Target: a change in volume per atom of 2.1 %, with a tolerance of 0.1 %, from a pool of 10 lead-doped crystals. We calculate candidates one by one with r2SCAN in the unnamed plane-wave code. Earlier calculations give the distance to the site's neighbours of each candidate. The table below lists them.

```json
[
  {"candidate": "InRh", "crystal structure": "CsCl type", "defect": "Pb-doped, cell of 32 atoms", "mean distance to neighbours (Å)": 2.7823},
  {"candidate": "GaInTe2", "crystal structure": "R-3m", "defect": "Pb-doped, cell of 52 atoms", "mean distance to neighbours (Å)": 3.1665},
  {"candidate": "CuAuSn2", "crystal structure": "P-6m2", "defect": "Pb-doped, cell of 32 atoms", "mean distance to neighbours (Å)": 2.9411},
  {"candidate": "Y3Sc4N7", "crystal structure": "R3m", "defect": "Pb-doped, cell of 42 atoms", "mean distance to neighbours (Å)": 2.4275},
  {"candidate": "NbWMo", "crystal structure": "P3m1", "defect": "Pb-doped, cell of 27 atoms", "mean distance to neighbours (Å)": 2.8462},
  {"candidate": "Al2O3", "crystal structure": "C2/m", "defect": "Pb-doped, cell of 40 atoms", "mean distance to neighbours (Å)": 2.1194},
  {"candidate": "Fe6Ge2B", "crystal structure": "P-62m", "defect": "Pb-doped, cell of 27 atoms", "mean distance to neighbours (Å)": 2.6387},
  {"candidate": "Ti5Sn3", "crystal structure": "P6_3/mcm", "defect": "Pb-doped, cell of 32 atoms", "mean distance to neighbours (Å)": 2.9541},
  {"candidate": "Al4Ga3AsP6", "crystal structure": "R3m", "defect": "Pb-doped, cell of 42 atoms", "mean distance to neighbours (Å)": 2.6751},
  {"candidate": "LaGaO3", "crystal structure": "R-3c", "defect": "Pb-doped, cell of 40 atoms", "mean distance to neighbours (Å)": 2.2350}
]
```

The choice follows a trend seen for lead-doped crystals. Earlier results show that a larger distance to the site's neighbours mostly comes with a smaller change in volume per atom. We start with Pb-doped Ti5Sn3: 0.4 %. Below the target, so a smaller distance to the site's neighbours is next: Pb-doped Fe6Ge2B with 2.6387 Å. Result: 4.0 %. Drawing a line through the last two points, the target sits near a distance to the site's neighbours of 2.8052 Å. Pb-doped InRh comes closest with 2.7823 Å and gives 0.7 %. A straight line through the last two results puts the target at a distance to the site's neighbours of about 2.7214 Å. The nearest remaining candidate is Pb-doped Al4Ga3AsP6, at 2.6751 Å, and it gives 2.1 %. That is close enough to 2.1 %. This crystal is the answer, and the search took four runs.